### Crystals that contain copper screened for band gap

I used CAM-B3LYP in VASP to find which of 11 crystals that contain copper reaches a band gap of 3.486 eV. The tolerance was 0.060 eV, and each run covered one candidate. I took structures that had already been relaxed with r2SCAN. For all candidates, the mean atomic mass is known beforehand:

| candidate | structure | mean atomic mass (u) |
|---|---|---|
| AlIn3Cu2Au2Te8 | C2 | 119.58 |
| In2CuAuTe4 | I-4 | 125.07 |
| AlInCuAuTe4 | I-4 | 114.09 |
| CuPN2 | I-42d | 30.63 |
| Al3InCu2Au2Te8 | C2 | 108.60 |
| Cu2HgGeS4 | I-42m | 66.07 |
| HfCuAgHgS4 | I-4 | 84.84 |
| Cu2HgSnSe4 | I-42m | 95.28 |
| Cu2HgGeS4 | I-4 | 66.07 |
| Al2CuAuTe4 | I-4 | 103.11 |
| CuAgHgSnS4 | I-4 | 77.37 |

Earlier results for crystals that contain copper show that those with a higher mean atomic mass mostly have a smaller band gap. I used that to choose among the candidates. The first candidate is Al2CuAuTe4. Its band gap comes out as 4.301 eV. Too high, so I picked In2CuAuTe4, whose mean atomic mass is higher at 125.07 u. Its result is 2.846 eV. The linear estimate from the last two results points to a mean atomic mass near 115.41 u. The closest remaining candidate is AlInCuAuTe4, with 114.09 u. Its result is 3.494 eV. This is the one. The search among the crystals stops here.